## Picking a crystal by minimum direct gap among crystals that contain cobalt

The goal is to find, among 8 crystals that contain cobalt, a crystal whose minimum direct gap is 0.19 eV to within 0.03 eV. The minimum direct gap was computed with PBE in the unnamed code, candidate by candidate.

From earlier calculations we already know the mean nearest-neighbour distance of every candidate:

```
candidate  structure  mean nearest-neighbour distance (Å)
V2MnCoAs2        R3m                                 2.36
CaCo2O4         Pmmn                                 1.97
CdCo2O4         Pmmn                                 1.96
CoP2          P2_1/c                                 2.21
CoCO3           R-3c                                 1.46
V2MnCoSb2        R3m                                 2.47
V2MnCoBi2        R3m                                 2.50
MgCo2O4       spinel                                 1.94
```

The earlier results for crystals that contain cobalt point to a trend: a larger mean nearest-neighbour distance mostly goes along with a smaller minimum direct gap. That's what guides the choice here.

Starting with CaCo2O4, the calculated minimum direct gap is 0.97 eV.

That's above the target. Next is V2MnCoSb2, whose mean nearest-neighbour distance is larger at 2.47 Å, and it gives 0.17 eV.

It's within the tolerance, so this is the one. Total: two runs.